## Finding the share of P replaced by As at which Be2SiGeP4 (I-4) has a given volume per atom

Find the share of P replaced by As for which the volume per atom of Be2SiGeP4 (I-4) equals 18.40 Å³, within 0.10 Å³. The calculations use MACE-MPA-0+D3(BJ) and run in MACE 0.3.16. A calculation is possible at 0, 25, 50, 75 and 100 %, but at no other setting.

The first setting is 25 %. The value there is 17.15 Å³. We are too low, but one run cannot show the way. The next run is at 0 %. It gives 16.56 Å³.

A linear estimate from the last two runs gives about 78 %. The nearest available setting is 75 %. There we get 18.45 Å³. This is within the tolerance, so the search ends.

Here are the runs from this exercise, listed in the order they were made.

| share replaced (%) | volume per atom (Å³) |
|---|---|
| 25 | 17.15 |
| 0 | 16.56 |
| 75 | 18.45 |